For SrCaSn2O6 (Fm-3m), the pressure was sought at which the volume per atom equalled 13.048 Å³ to within 0.030 Å³. All runs used r2SCAN in VASP. Runs were restricted to 0, 2.5, 5 and 7.5 GPa.

At 0 GPa, the initial run yielded 13.243 Å³.

The last result was too high. The next setting, 2.5 GPa, was chosen on the side indicated by the fact that pressure lowers the volume per atom. It gave 13.055 Å³. That value lay within the tolerance, and the search was closed.